# Selection among crystals that contain oxygen by density

The task is to find, among 11 crystals that contain oxygen, one with a density of 3.589 g/cm³ ± 0.200 g/cm³. The candidates are calculated one after another with revTPSS in VASP. For all candidates the mean atomic mass is known in advance:

```
candidate	structure	mean atomic mass (u)
SrCaO2	P4/nmm	39.9
Ba2CaMoO6	Fm-3m	50.7
CaFeSO	Cmc2_1	36.0
BaSn2PbO6	I4mm	67.8
Sr2NbBiO6	I4/m	57.3
TaAlO4	P-4m2	45.3
MgCd3O4	Pm-3m	53.2
HfSnO4	I4_1/a	60.2
Sr3Zr2HfO9	P4/mmm	51.2
Rb2TaNbO6	Fm-3m	54.1
CrWO6	P4mm	41.5
```

For crystals that contain oxygen, earlier results indicate that a higher mean atomic mass mostly goes with a higher density. The search uses this relation.

The first candidate is MgCd3O4. Its density comes out as 7.028 g/cm³. A candidate with a lower mean atomic mass should bring the value down. The next one is CaFeSO, whose mean atomic mass is 36.0 u, and it gives 3.534 g/cm³. With a result this close to 3.589 g/cm³, this crystal is the one looked for, and the search is complete.